Finding which of the crystals that contain selenium reach a wanted density

This section asks which of 9 crystals that contain selenium reaches a density of 6.6 g/cm³, to within 0.1 g/cm³. Candidates are calculated one by one with rev-vdW-DF2 in CP2K. Each candidate's mean atomic mass is already available. The values are given below.

```
candidate,structure,mean atomic mass (u)
Cd2Bi2Se5,P-3m1,115.3
Cd2HgTe2Se,Imm2,126.6
GeSe,Pnma,75.8
Pb2TeSe,P-4m2,155.2
TlBiSe2,R-3m,142.8
WMoSe2S2,P-6m2,83.6
HfTiTeSe3,P2_1/m,98.5
LiGaSeS,I2_12_12_1,46.9
Sn4TeSe4S3,P3m1,84.5
```

The choice of candidates rests on earlier results for crystals that contain selenium. In these, the density is mostly higher where the mean atomic mass is higher.

1. The search starts with Cd2Bi2Se5, which gives 7.1 g/cm³.
2. The result is above the target. The next candidate, HfTiTeSe3, has a lower mean atomic mass of 98.5 u and gives 6.6 g/cm³.

The target was 6.6 g/cm³, and this result lies within the tolerance. This crystal is therefore the one that was sought.